The aim is to identify the strain along [1-100] under uniaxial stress for which the mean nearest-neighbour distance of Pd4SnTe5Se5 (P3m1) equals 2.691 Å to within 0.001 Å. This is addressed by calculations with Quantum ESPRESSO at the rev-vdW-DF2 level. Only the settings -2.25, -1.5, -0.75 and 0 % could be sampled in the runs.

Starting at 0 %, the calculation yields 2.702 Å. Because stretching a crystal usually moves its atoms apart, and the current value is too high, the search was moved to −0.75 %. There, 2.696 Å was obtained.

The straight line through the two latest values crosses the target at roughly −1.38 %. Accordingly, −1.5 % is chosen as the nearest available setting, and 2.691 Å is obtained. The target of 2.691 Å is met at −1.5 %, where 2.691 Å is obtained.

The runs are summarized below in chronological order.

```
strain (%)  mean nearest-neighbour distance (Å)
0                                         2.702
−0.75                                     2.696
−1.5                                      2.691
```